### Which of the point defects in crystals that contain molybdenum has the wanted substitution energy

Among 10 point defects in crystals that contain molybdenum, we look for one whose substitution energy is 6.8 eV, allowing 0.1 eV. Each candidate's substitution energy is calculated in turn using r2SCAN in the unnamed plane-wave code.

From earlier calculations, the change in volume per atom of each candidate is already known, and the values are listed below.

```
candidate,crystal structure,defect,change in volume (%)
TaNbMo4P6,Cm,"Sb-doped, cell of 24 atoms",2.96
MgMoO4,C2/m,"Ag-doped, cell of 24 atoms",3.76
W2Mo3Si3,Ibam,"Al-doped, cell of 32 atoms",0.56
W3MoO12,P4,"V-doped, cell of 32 atoms",1.73
TiNb2MoSi8,C222,"Ge-doped, cell of 24 atoms",0.80
Ta2WMoP4,Amm2,"As-doped, cell of 24 atoms",0.91
Mo3B,Cmcm,"N-doped, cell of 24 atoms",-0.78
WMo7N8,Pmm2,"Ta-doped, cell of 32 atoms",0.46
Ti2MoSi6,C222,"W-doped, cell of 36 atoms",-0.02
WMoSi2Ge2,Cmmm,"Al-doped, cell of 36 atoms",-0.11
```

Among point defects in crystals that contain molybdenum, a larger change in volume per atom has mostly gone together with a higher substitution energy in earlier results. This trend, which we apply only within point defects in crystals that contain molybdenum, guides our choice.

For the first candidate, V-doped W3MoO12, the calculation gives 2.1 eV.

That is too low, so the next candidate should have a larger change in volume per atom: Ag-doped MgMoO4, with 3.76 %, which gives 6.8 eV.

This crystal satisfies the target of 6.8 eV, which ends the search.